The density of ZnHg2Te3 (C2) is to be brought to 7.49 g/cm³, within 0.01 g/cm³, by adjusting the biaxial strain in the (001) plane. Each run is a PBE calculation in VASP 6.6.1. Only the settings -1, 0, +1 and +2 % may be used for the runs.

The initial run is made at +1 % and gives 7.29 g/cm³. The last value was too low, and stretching a crystal usually lowers its density. Accordingly, 0 % is tried next and yields 7.39 g/cm³. Drawing a straight line through the two latest results gives roughly -1.0 %. The run is made at -1 %, the nearest available, and returns 7.49 g/cm³. The result meets the target within the tolerance, and the search stops here, after three runs.